Which biaxial strain in the (001) plane gives HfTiO4 (P-42_1m) a density of 7.042 g/cm³, within 0.007 g/cm³? Runs with PBEsol in VASP settle it. Runs are possible only at the following settings: -0.5, 0, +0.5 and +1 %.

First run: 0 %, result 7.088 g/cm³. +0.5 % comes next, because stretching a crystal usually lowers its density and the value so far is too high. It gives 7.039 g/cm³. This meets the target of 7.042 g/cm³ within the tolerance, and the search ends after two runs. An interpolation between the runs gives about +0.469 % for exactly 7.042 g/cm³.